### Finding the share of Se replaced by S that sets the mean nearest-neighbour distance of PdSe2 (Pa-3)

Which share of Se replaced by S brings the mean nearest-neighbour distance of PdSe2 (Pa-3) to 2.2109 Å? We accept results within 0.0070 Å. Each run is done with UPET 0.3.1 at the PET-OMAD-S level. Runs can be done at 0, 37.5, 50, 87.5 and 100 % and nowhere else. Any answer has to come from one of these settings.

The search begins at 37.5 %, with a result of 2.3618 Å. The result lies above the target. A second run at 50 % should show the direction. It gives 2.3283 Å. The direction was right, but the step was too small. The next run is at 87.5 %, and it gives 2.2149 Å. That is within the tolerance of the target. The search ends here.